# Screening crystals that contain oxygen for a target band gap

This search examines 13 crystals that contain oxygen for a band gap of 5.237 eV, with a tolerance of 0.200 eV. Each candidate is calculated individually with PBE+D4, using VASP.

Values of the volume per atom from earlier calculations are listed below for all candidates.

```
candidate         structure  volume per atom (Å³)
SiO2                 rutile                   7.9
Mg3ZnO4               Pm-3m                   9.5
HgO                  P3_121                  16.9
CdO                P4_2/mnm                  17.4
NaSr3BiO6              R-3c                  15.5
GaInCu2O4             P-3m1                  12.5
MgH2O2                P-3m1                   8.0
LaAl2BiO6               R32                  10.9
Sr2AlSbO6             Fm-3m                  11.9
ZnO                wurtzite                  12.1
CdO             zinc blende                  16.7
LaAlO3     cubic perovskite                  10.8
CdO               rock salt                  13.3
```

Earlier results for crystals that contain oxygen show that those with a larger volume per atom mostly have a smaller band gap. This guides the choice of candidates.

Starting with HgO, one obtains a band gap of 1.186 eV. This is too low, so a crystal with a smaller volume per atom is taken next. The choice is MgH2O2, with a volume per atom of 8.0 Å³, and it gives 4.445 eV. The value is below the target. A smaller volume per atom is therefore sought, and SiO2 (7.9 Å³) is calculated next, giving 5.282 eV. This crystal therefore meets the target of 5.237 eV, and the search concludes after three runs.